Which pressure yields the wanted mean nearest-neighbour distance in AlBN2 (P-6m2)

The goal is the pressure at which AlBN2 (P-6m2) has a mean nearest-neighbour distance of 1.6544 Å, to within 0.0008 Å. Each run uses PBE+D3(BJ) in GPAW. The choice of setting is limited to 0, 2, 4 and 8 GPa.

At 8 GPa, the result is 1.6457 Å. Current value: too low. Because pressure usually brings the atoms closer together, we move to 4 GPa. Result: 1.6523 Å. A straight line through the last two runs reaches the target near 2.7 GPa. The nearest available setting is 2 GPa, which gives 1.6561 Å. No setting meets the target of 1.6544 Å. The neighbouring settings 2 GPa and 4 GPa bracket it, but neither result is within the tolerance. The closer one is 2 GPa, with 1.6561 Å. A straight line between the two results reaches 1.6544 Å at about 2.9 GPa.